Target: a change in volume per atom of 1.88 % within 0.10 %, among 11 point defects in crystals that contain phosphorus. Each candidate is calculated in turn with PET-MAD-S 1.6+D3(BJ) in UPET. Earlier calculations give the distance to the site's neighbours of each candidate:

| candidate | crystal structure | defect | mean distance to neighbours (Å) |
|---|---|---|---|
| Ga2SbP | P-4m2 | As-doped, cell of 32 atoms | 2.483 |
| Al2PN | P3m1 | Hg-doped, cell of 36 atoms | 2.424 |
| AlGaIn2P4 | Cm | 12.5% Si, −2% biaxial strain in the (001) plane | 2.279 |
| ZnGeP2 | I-42d | As-doped, cell of 32 atoms | 2.407 |
| In6As5P | C222 | Sn-doped, cell of 24 atoms | 2.733 |
| ZrPCl | P3m1 | S-doped, +0.8% biaxial strain in the (0001) plane, cell of 27 atoms | 2.581 |
| AgBiP2Se6 | R-3 | As-doped, cell of 40 atoms | 2.261 |
| Ga2In2AsP3 | Pmm2 | 8.33% Ge | 2.483 |
| GaBP2 | R3m | Si-doped, cell of 28 atoms | 2.205 |
| Cu3PSe4 | Pmn2_1 | Ag-doped, cell of 32 atoms | 2.606 |
| Ga5As3P2 | R3m | C-doped, cell of 40 atoms | 2.051 |

Earlier results for point defects in crystals that contain phosphorus show that a larger distance to the site's neighbours mostly goes with a larger change in volume per atom. This guides the choice of candidates. Starting with Si-doped GaBP2: change in volume per atom -1.10 %. Since the target is undershot, the next candidate is Ag-doped Cu3PSe4, whose distance to the site's neighbours is larger at 2.606 Å, and it returns 1.69 %. Since the result falls short, the next pick has a larger distance to the site's neighbours: Sn-doped In6As5P at 2.733 Å, yielding 1.93 %. Close enough to 1.88 %, so this is the crystal sought.